# Finding the biaxial strain in the (0001) plane at which ZnO (wurtzite) reaches a target in-plane stress

We look for the biaxial strain in the (0001) plane that brings the in-plane stress of ZnO (wurtzite) to −3.419 GPa (tolerance 0.300 GPa), using PBEsol in GPAW. Runs are possible only at -1.5, -0.75, +0.75 and +1.5 %.

Starting at −0.75 %, the calculation returns −1.631 GPa. The current result is too high. It is known that more stretching needs more tensile stress. This points to −1.5 %, which gives −3.285 GPa. This meets the target of −3.419 GPa within the tolerance, and the search stops.